## Finding the share of Si replaced by Sn that gives Si3Ge (R3m) the wanted volume per atom

The question here is at which share of Si replaced by Sn the volume per atom of Si3Ge (R3m) reaches 24.304 Å³, within 0.700 Å³. We answer it with PBEsol calculations in the unnamed plane-wave code. The available settings are 0, 16.7, 50, 83.3 and 100 %, and no others can be run.

Our first run is at 0 %, with a result of 20.635 Å³. The first run already used the setting at one end of the range, and the result came out too low. That leaves only the settings on one side, so the next run uses 50 %, which gives 25.927 Å³. The target sits between 0 % and 50 %, so we go to 16.7 % and get 22.280 Å³. Neither 16.7 % nor 50 % gets within the tolerance, even though the target of 24.304 Å³ lies between their results and no other setting sits between them. 50 % comes closest with 25.927 Å³. Drawing a straight line between the two results gives about 35 % for the target.